**Search among crystals that contain manganese for a set maximum atomic spin moment**

We search 12 crystals that contain manganese for a maximum atomic spin moment of 3.94 μB, allowing 0.10 μB. The maximum atomic spin moment of each candidate is computed separately with PBE+U in VASP 6.6.1.

For each candidate, the volume per atom is known from earlier calculations and is shown below.

```
candidate     structure  volume per atom (Å³)
Li3MnCo3O8         R-3m                  8.93
Lu2Mn2BiO7       Cmc2_1                 13.29
Na2Mn3InO8         R-3m                 12.30
MnZn7O8            P3m1                 12.62
Na4MnF7           I-4m2                 15.46
GdMnSi2        I4_1/amd                 17.25
EuMnSiO4     P2_12_12_1                 14.16
Mn6WO12             R-3                 10.90
Sr4MnOsO8          Cmmm                 14.31
ZrMnInF7           Cmcm                 15.80
Sr2MgMn2F10        C2/m                 13.88
Li4Mn3O8           R-3m                  9.63
```

Candidates are chosen using a trend seen in earlier results for crystals that contain manganese. Those with a larger volume per atom mostly show a larger maximum atomic spin moment.

First, ZrMnInF7: the result is 4.69 μB. Too high. The next choice is EuMnSiO4, whose volume per atom of 14.16 Å³ is smaller, and its result is 6.72 μB. The result for EuMnSiO4 moved away from the target, against the rule of thumb, so the volume per atom is not all that counts. The search continues. Since the value is above the target, we turn to Li4Mn3O8, with a smaller volume per atom of 9.63 Å³. It returns 3.12 μB. From the last two results, a linear estimate points to a volume per atom of roughly 10.66 Å³. Among those left, Mn6WO12 is closest with 10.90 Å³. It returns 3.99 μB. That meets the target of 3.94 μB within the tolerance. The search ends here, after four runs.